Among 11 crystals of space group I4/mcm, one with a band gap of 4.034 eV, within 0.200 eV, is sought. Each candidate gets a separate GLLB-SC calculation in GPAW. The geometries used here were relaxed with PBEsol in an earlier step. Known mean atomic masses of the candidates:

```
candidate  mean atomic mass (u)
InTlTe2                     144
RbInTe2                     114
CsPb2Cl5                     91
SrHfO3                       63
KHF2                         20
SrTiO3                       37
NaAlTe2                      76
CaTiO3                       27
CsPbI3                      144
KInTe2                      102
KAlTe2                       80
```

The choice draws on earlier results for crystals of space group I4/mcm: there, a higher mean atomic mass usually comes with a smaller band gap.

The first run, on CaTiO3, yields 4.470 eV.

A higher mean atomic mass should lower the result, so SrTiO3 (37 u) follows and gives 4.030 eV.

This is the crystal the search was looking for.